Finding the right strain along [001] under uniaxial stress for the transverse strain of NaBr (rock salt)

For NaBr (rock salt), we want a transverse strain of 0.18 % (within 0.03 %) and ask which strain along [001] under uniaxial stress gives it. Calculations with r2SCAN in VASP 6.6.1 were used to find out. Our choice was restricted to the settings we could actually run, which were -2, -1, +1 and +2 %.

The run at +2 % comes out at -0.36 %. So far the value is too low. We know that a crystal that is stretched in one direction usually shrinks across it, so the next step was +1 %, which gave -0.18 %.

From a straight line through the last two runs we expect the target at about -1.0 %. The nearest setting is -1 %, giving 0.17 %. This is close enough to 0.18 %, and we are done after three runs.